From a set of 16 crystals of space group Pm, a crystal with a band gap of 0.67 eV is sought, with a tolerance of 0.10 eV. The band gap is computed for one candidate at a time using r2SCAN+D3(BJ) in VASP. The atomic positions and cell parameters were fixed at the result of a preceding relaxation with PBEsol.

Each candidate is listed below together with its mean atomic mass, which is already known.

| candidate | mean atomic mass (u) |
|---|---|
| ZnSiH2O4 | 20 |
| Al4Ga3In3Sb10 | 94 |
| Al4GaIn5Sb10 | 98 |
| Al2GaInSeS5 | 48 |
| RbLiH2O2 | 21 |
| Li4MgZnSiGeO8 | 22 |
| AlGaPN | 35 |
| Cs2Ag4IBrCl4 | 87 |
| CuSiH2O4 | 20 |
| Al2GaInS6 | 43 |
| Mg3HgSe4 | 74 |
| Al5GaSb3As3 | 66 |
| AlGaIn2Sb4 | 102 |
| Li4Cd2SiGeO8 | 30 |
| Al4Ga5InSb10 | 89 |
| Cd4TeSe2S | 96 |

Earlier results for crystals of space group Pm show that those with a higher mean atomic mass mostly have a smaller band gap. This relation is used to guide the choice of candidates.

For RbLiH2O2, the first crystal considered, the calculation gives 3.53 eV.

The target has been exceeded, which calls for a higher mean atomic mass. The next candidate is Cs2Ag4IBrCl4, with 87 u, and the result is 2.60 eV.

The value lies above the target. The search therefore moves to AlGaIn2Sb4, whose mean atomic mass of 102 u is higher, and obtains 0.53 eV.

On a linear estimate from the last two results, the target corresponds to a mean atomic mass of about 101 u. The candidate nearest to this is Al4GaIn5Sb10, at 98 u, and the calculation gives 0.53 eV.

Being below the target, this result points to a crystal with a lower mean atomic mass. Al4Ga3In3Sb10, whose mean atomic mass is 94 u, gives 0.64 eV.

With this result the search is complete after five runs. The crystal matches 0.67 eV within the tolerance.